# Which of the crystals of space group I4/mmm has the formation energy I am after

I want to find which of 13 crystals of space group I4/mmm has a formation energy of -0.74 eV/atom, within 0.10 eV/atom. I calculate the formation energy for one candidate at a time with LDA in GPAW. From earlier calculations I already have the mean nearest-neighbour distance of each candidate:

```json
[
  {"candidate": "Ta2O5", "mean nearest-neighbour distance (Å)": 1.889},
  {"candidate": "Li2PdH4", "mean nearest-neighbour distance (Å)": 1.780},
  {"candidate": "TaW2", "mean nearest-neighbour distance (Å)": 2.723},
  {"candidate": "BaRh2Ge2", "mean nearest-neighbour distance (Å)": 2.606},
  {"candidate": "Ba2ZrO4", "mean nearest-neighbour distance (Å)": 2.225},
  {"candidate": "VMo2", "mean nearest-neighbour distance (Å)": 2.630},
  {"candidate": "Al3Mo2", "mean nearest-neighbour distance (Å)": 2.619},
  {"candidate": "YRh2Ge2", "mean nearest-neighbour distance (Å)": 2.554},
  {"candidate": "Al3W", "mean nearest-neighbour distance (Å)": 2.675},
  {"candidate": "Nb2V", "mean nearest-neighbour distance (Å)": 2.691},
  {"candidate": "TiAl3", "mean nearest-neighbour distance (Å)": 2.673},
  {"candidate": "ScZr2C3", "mean nearest-neighbour distance (Å)": 2.299},
  {"candidate": "NiCuSn", "mean nearest-neighbour distance (Å)": 2.491}
]
```

I go by a trend among crystals of space group I4/mmm: a larger mean nearest-neighbour distance usually comes with a higher formation energy.

I started with NiCuSn and got -0.16 eV/atom.

Above target. Next candidate: ScZr2C3, mean nearest-neighbour distance 2.299 Å, which is smaller. It gives -0.74 eV/atom.

This is within tolerance, so the search ends here after two runs.